## How biaxial strain in the (100) plane controls the density of Ti4CN3 (Cmmm)

We look for the biaxial strain in the (100) plane that gives Ti4CN3 (Cmmm) a density of 5.433 g/cm³, to within 0.008 g/cm³. Each run is an AM05 calculation in SIESTA. For this search, the available settings are -1, -0.5, 0, +0.5 and +1 %. Values in between cannot be calculated.

The first run, at +0.5 %, gives 5.331 g/cm³.

Here the result is too low. It is known that stretching a crystal usually lowers its density. Following this, we try -0.5 %. It yields 5.409 g/cm³.

A straight line through the last two runs reaches the target near -0.81 %. The closest available setting is -1 %. It gives 5.448 g/cm³.

Between -1 % and -0.5 % lies the target, 5.433 g/cm³. These two settings are neighbours. Yet neither result is within the tolerance. The nearer one is -1 %, giving 5.448 g/cm³. Drawing a straight line between them, the target is reached at about -0.81 %.